Worked exercise: from a list of 12 crystals that contain gallium, identify one with a Debye temperature of 295.19 K, give or take 10.00 K. The calculations use PET-OMat-S in UPET and are done one by one. The following table lists the mean nearest-neighbour distance of the candidates, as found in earlier calculations.

```
candidate       structure  mean nearest-neighbour distance (Å)
Al4GaIn7N12          P3m1                                2.015
Al2Ga2Sb2AsP           Pm                                2.496
Al2Ga3As4P             Cm                                2.445
Al3GaIn2Sb2As4         Cm                                2.548
AlGaInTe3            C2/m                                2.922
HfZnGa              P-62m                                2.674
Sc4GaInN6              Cm                                2.091
GaIn4As2P3           Imm2                                2.563
TaGaO4               C2/m                                1.907
NaGaS2              I-42d                                2.426
SrGaNO2            P4/mmm                                2.156
Ga3Sn                  Cm                                2.598
```

We are guided by earlier results for crystals that contain gallium: within this group, a larger mean nearest-neighbour distance mostly goes with a lower Debye temperature.

Starting with AlGaInTe3, the calculation gives 205.78 K. Since the value is too low, we choose HfZnGa, with a smaller mean nearest-neighbour distance of 2.674 Å, and obtain 292.96 K. That matches the target of 295.19 K, so this crystal is the one sought.